Which of 14 crystals of three elements reaches a maximum zone-centre phonon frequency without LO shift of 430.4 cm⁻¹, within 30.0 cm⁻¹? PBEsol calculations in VASP 6.6.1 test one candidate at a time. Each candidate's volume per atom, taken from earlier calculations:

```
candidate	structure	volume per atom (Å³)
Al4P3N	Amm2	17.51
BaSO3	P2_1/m	15.91
Ni2BiAs	P-6m2	16.41
ZnSnTe2	P-4m2	35.12
TaNbAs4	Cm	17.71
TaRuP	half-Heusler	16.22
LiBrF	I4/mmm	17.03
TiSi5C6	P3m1	10.75
Li2CuI3	P-3m1	24.35
Al4Sb3As	Amm2	27.66
KNaTe	Pnma	33.22
ZnCd2S3	P3m1	22.88
B2SeC	I-42d	9.73
TiAl4Cu	I4/mmm	18.24
```

Earlier results for crystals of three elements show that a larger volume per atom mostly goes with a lower maximum zone-centre phonon frequency without LO shift, which guides the choice.

Starting with ZnCd2S3, the calculated maximum zone-centre phonon frequency without LO shift is 326.0 cm⁻¹. Since the result falls short of the target, the next candidate is chosen with a smaller volume per atom. This is TiAl4Cu, with a volume per atom of 18.24 Å³, and its calculation yields 411.8 cm⁻¹. This is the crystal that was wanted, and the search ends.